Bulk modulus of crystals of two elements: selection of a candidate

Which of 13 crystals of two elements has a bulk modulus of 63.81 GPa, within 4.00 GPa? Candidates are calculated one at a time with PBE+D3 in CP2K 2026.2.

Values of the volume per atom from earlier calculations are available for the candidates and are summarised below.

| candidate | structure | volume per atom (Å³) |
|---|---|---|
| AlAs | zinc blende | 23.2 |
| InN | zinc blende | 16.1 |
| Te3Se5 | Pm-3m | 26.1 |
| SrO | rock salt | 17.2 |
| GeC | zinc blende | 12.2 |
| KCl | rock salt | 32.6 |
| CdTe | wurtzite | 35.3 |
| BaSb2 | P6/mmm | 36.1 |
| Ag2S | Pn-3m | 26.3 |
| RbCl | rock salt | 38.4 |
| LaSn3 | Cu3Au type | 27.8 |
| Ge5Pb | C2/m | 26.5 |
| PbBi | P4/mmm | 32.0 |

The choice was guided by earlier results for crystals of two elements, in which a larger volume per atom mostly comes with a lower bulk modulus.

The search begins with PbBi, which gives 45.05 GPa. Too low a value calls for a smaller volume per atom. The next candidate, LaSn3 with 27.8 Å³, gives 57.68 GPa. From the last two results, a linear estimate gives roughly 25.8 Å³ for the volume per atom. The candidate left that comes nearest is Te3Se5 (26.1 Å³). It gives 66.49 GPa. Since the result agrees with 63.81 GPa, this crystal is the one that was looked for.